**Matching a required minimum direct gap within crystals of space group C2 that contain oxygen**

This section searches 12 crystals of space group C2 that contain oxygen for a minimum direct gap of 3.38 eV, with a tolerance of 0.10 eV. Each candidate is calculated in turn with PBEsol using the unnamed code.

For each candidate, the formation energy is known from earlier calculations and is given below.

| candidate | formation energy (eV/atom) |
|---|---|
| LuInSi2O7 | -2.7889 |
| Mg2Cd3Sn3O8 | -1.4237 |
| ZnSi2SnO7 | -2.2690 |
| Al2In2S5O | -0.9908 |
| Ge3CO8 | -1.4826 |
| Lu4S5O | -2.2320 |
| SiGe3O8 | -1.9457 |
| Ti3GeO8 | -2.6741 |
| HfSiO4 | -2.9850 |
| Zn2Cd3Sn3O8 | -1.1382 |
| Ti2SnO6 | -2.4463 |
| Na8Ti3SnO12 | -2.2823 |

Among crystals of space group C2 that contain oxygen, a higher formation energy mostly goes with a smaller value of minimum direct gap, according to earlier results. The search makes use of this.

For SiGe3O8, the first candidate, the calculation gives 3.74 eV. The result lies above the target. The search therefore moves to Mg2Cd3Sn3O8, whose formation energy is higher at -1.4237 eV/atom, and obtains 1.05 eV. Because the result is too low, Ge3CO8 is calculated next. Its formation energy of -1.4826 eV/atom is lower, and it yields 3.41 eV. This crystal matches the target 3.38 eV, so the search stops here after three runs.